# Setting the density of Al4SbAs2P (I-4) by biaxial strain in the (110) plane

Using VASP at the PBEsol level, we searched for the biaxial strain in the (110) plane giving Al4SbAs2P (I-4) a density of 3.514 g/cm³, within 0.006 g/cm³. Only 0, +0.8, +1.6 and +2.4 % can be used as settings for the runs.

The run at 0 % comes out at 3.594 g/cm³.

So far the result is too high, and stretching a crystal usually lowers its density. That points to +1.6 %, which gives 3.516 g/cm³.

This is close enough to 3.514 g/cm³, and the search ends after two runs.